# The pressure needed for a chosen lattice parameter a in MgO (rock salt)

For MgO (rock salt), which pressure brings the lattice parameter a to 4.183 Å, within 0.004 Å? We calculate it with PBEsol, using VASP. The settings we can actually compute are 0, 3, 6 and 12 GPa, and no others.

We start at 0 GPa and get 4.210 Å. The current value is too high, and pressure usually shortens the lattice parameters. So the next run uses 3 GPa. The result is 4.185 Å. The result matches 4.183 Å within the tolerance, which ends the search after two runs.